### A search through crystals of space group P6_3/mmc for a given density

Which of 16 crystals of space group P6_3/mmc has a density of 7.541 g/cm³, within 0.200 g/cm³? We calculate the density for one candidate at a time. Each run uses PBE in Quantum ESPRESSO. Each candidate comes with a known mean atomic mass. Here are the values.

```
candidate  mean atomic mass (u)
SrAgAs                       90
NbMoN2                       54
LaMoGe3                      91
LiBeBi                       75
Ga3Ge                        70
La2Pb                       162
RbMgCl3                      43
Al3Ge                        38
LiH                           4
Pt2Si3                       95
TlCuO2                       75
CsMgCl3                      53
PdSb                        114
BaTiTe3                     114
ScN                          29
V4AlC3                       33
```

For crystals of space group P6_3/mmc, earlier results link two properties. A higher mean atomic mass mostly comes with a higher density. We pick candidates with this in mind.

We begin with LiH, which gives 0.706 g/cm³. The result is below the target. The next candidate should have a higher mean atomic mass. We take PdSb, whose mean atomic mass is 114 u. It gives 7.461 g/cm³. This is the crystal we were looking for. The search stops here.